The goal is to find the biaxial strain in the (110) plane that brings the mean nearest-neighbour distance of Zr3Au (Pm-3n) to 2.79 Å, with a tolerance of 0.01 Å. Each run is an r2SCAN calculation in VASP. Keep in mind that runs exist for -3, -2, -1 and 0 % only.

The calculation at 0 % comes out at 2.84 Å. We move to -1 %, since the value so far is too high and stretching a crystal usually moves its atoms apart. This run gives 2.82 Å. The direction was right, the step too small. At -3 %, further along, the result is 2.79 Å. We are within the tolerance now, so the search stops here after three runs.

To keep track, every run mentioned above is listed here in the order in which it was made.

| strain (%) | mean nearest-neighbour distance (Å) |
|---|---|
| 0 | 2.84 |
| -1 | 2.82 |
| -3 | 2.79 |